### The maximum zone-centre phonon frequency without LO shift of crystals that contain lithium and the search for a match

The search covers 9 crystals that contain lithium. The goal is a maximum zone-centre phonon frequency without LO shift of 379.16 cm⁻¹, within 7.00 cm⁻¹. One by one, candidates get an LDA calculation in SIESTA.

The mean atomic mass of every candidate is already known. The table lists it.

\begin{tabular}{lr}
\hline
candidate & mean atomic mass (u) \\
\hline
LiZn (P4/mmm) & 36 \\
LiCd (Fd-3m) & 60 \\
Li3TaS4 (P-43m) & 41 \\
LiNbO3 (cubic perovskite) & 30 \\
LiZn (Fd-3m) & 36 \\
LiYTe2 (R-3m) & 88 \\
LiAu8 (I4/mmm) & 176 \\
LiAl2Cu (Heusler) & 31 \\
Na2Li2TeSe (R3m) & 44 \\
\hline
\end{tabular}

Earlier results give a useful hint, at least for crystals that contain lithium. The mean atomic masses and maximum zone-centre phonon frequencies without LO shift mostly move in opposite directions. So a candidate with a higher mean atomic mass likely has a lower maximum zone-centre phonon frequency without LO shift.

The first candidate is LiAl2Cu. Its maximum zone-centre phonon frequency without LO shift comes out at 445.96 cm⁻¹. The result is above the target. We turn to a crystal with a higher mean atomic mass: LiCd, at 60 u. Its result is 374.35 cm⁻¹. The search ends with LiCd. Its value of 374.35 cm⁻¹ matches the target of 379.16 cm⁻¹.